To find which of 13 crystals that contain arsenic comes within 1 W/(m K) of a lattice thermal conductivity at 300 K of 29 W/(m K), I ran PBEsol in the unnamed plane-wave code for one candidate at a time. Each candidate's mean atomic mass is known beforehand and listed here.

| candidate | structure | mean atomic mass (u) |
|---|---|---|
| Ga4Sb3As | P3m1 | 89.89 |
| Al2In2As3P | Amm2 | 67.42 |
| Ga4In2Sb3As3 | P3m1 | 91.55 |
| GaAl3As4 | R3m | 56.29 |
| In2CuAsTe2 | I-4m2 | 103.88 |
| AlGa2Sb2As | Imm2 | 80.81 |
| Ga4SbAs3 | Amm2 | 78.18 |
| Ga2InAs3 | Imm2 | 79.84 |
| Al7As6P | R3m | 47.81 |
| Ga3AlAs4 | P3m1 | 66.98 |
| Cu2AgAsSe4 | I-42m | 78.22 |
| AlIn5As2P4 | P3m1 | 72.90 |
| AlGaIn4As6 | P3m1 | 83.79 |

Among crystals that contain arsenic, a higher mean atomic mass has mostly gone with a lower lattice thermal conductivity at 300 K in earlier results. That guided the choice here. I started with Ga4SbAs3. Its lattice thermal conductivity at 300 K comes out as 21 W/(m K). The result is below the target, so I took Al2In2As3P, with a lower mean atomic mass of 67.42 u. It gives 17 W/(m K). Against the rule of thumb, Al2In2As3P moved the value away from the target. The mean atomic mass evidently does not decide alone. I continued from there. Since the value is too low, the next choice is Al7As6P, whose mean atomic mass is lower at 47.81 u. The result is 47 W/(m K). The linear estimate from the last two results is a mean atomic mass of about 59.58 u. The closest remaining candidate is GaAl3As4, at 56.29 u, giving 37 W/(m K). A straight line through the last two results puts the target at a mean atomic mass of about 63.07 u. Of those left, Ga3AlAs4 comes nearest (66.98 u), and it gives 29 W/(m K). This is the crystal in question. The search is finished after five runs.